Search for a target formation energy among crystals of space group Pmm2 that contain copper

I was looking for one among 11 crystals of space group Pmm2 that contain copper with a formation energy of -0.166 eV/atom, to within 0.006 eV/atom. Each candidate was calculated in turn in UPET using PET-OMAD-S.

The table below gives the known mean atomic mass of each candidate.

| candidate | mean atomic mass (u) |
|---|---|
| AlCu6Ge | 60.11 |
| AlCu6Sn | 65.87 |
| Cu6SiSn | 66.01 |
| Cu6SnSb | 77.72 |
| TiNbCu6 | 65.26 |
| AlCu6Pb | 76.93 |
| CuAg5Sn2 | 105.04 |
| ZnCd3Cu4Ag4 | 90.69 |
| Cu2AgPt | 107.51 |
| AlGaCu6 | 59.75 |
| Cu7Pd | 68.91 |

Among crystals of space group Pmm2 that contain copper, earlier results showed mean atomic mass and formation energy mostly rising together: a higher mean atomic mass usually meant a higher formation energy. This guided the choice.

The first candidate was AlCu6Ge, and its formation energy came out as -0.121 eV/atom. Since the value was too high, I went for AlGaCu6, with a lower mean atomic mass of 59.75 u. It came out at -0.166 eV/atom. That matched the target of -0.166 eV/atom within the tolerance, which made this crystal the answer.